Which pressure gives GaAlP2 (P3m1) the wanted minimum optical phonon frequency

The target is a minimum optical phonon frequency of 72.2 cm⁻¹ for GaAlP2 (P3m1), within 0.6 cm⁻¹, and the setting to find is the pressure. The runs used r2SCAN in VASP 6.6.1. Runs are possible only at 0, 2, 4, 6 and 8 GPa.

Run one, at 0 GPa: 77.4 cm⁻¹. With the first run at the limit of the range giving a value that was too high, every remaining setting lies on one side of it. Next in line was 2 GPa, which gave 75.0 cm⁻¹. The linear estimate from the last two runs is about 4.3 GPa. The closest setting available is 4 GPa, giving 72.0 cm⁻¹. This meets the target of 72.2 cm⁻¹ within the tolerance, and the search stops after three runs.